Candidates: 9 crystals of space group Pm-3m that contain nitrogen. Target density of states near the Fermi level: 0.81 states/eV per atom, within 0.02 states/eV per atom. Method: PW91 in GPAW, one candidate at a time. All crystal structures come from an earlier relaxation with PBE. For every candidate, the mean atomic mass is already known:

```
candidate  mean atomic mass (u)
HgIr3N                      158
Hf3TiN4                      80
ZrHf3N4                      85
MgIr3N                      123
Hf3InN4                      88
ZnIr3N                      131
Hf3NbN4                      86
MnIr3N                      129
CdIr3N                      141
```

Among crystals of space group Pm-3m that contain nitrogen, a higher mean atomic mass mostly goes with a higher density of states near the Fermi level. Earlier results show this. The choice of candidate follows it. The opening candidate, MnIr3N, yields 0.86 states/eV per atom. The value lies above the target. A candidate with a lower mean atomic mass is needed. MgIr3N, at 123 u, gives 0.80 states/eV per atom. MgIr3N gives 0.80 states/eV per atom. This meets the target, after two runs.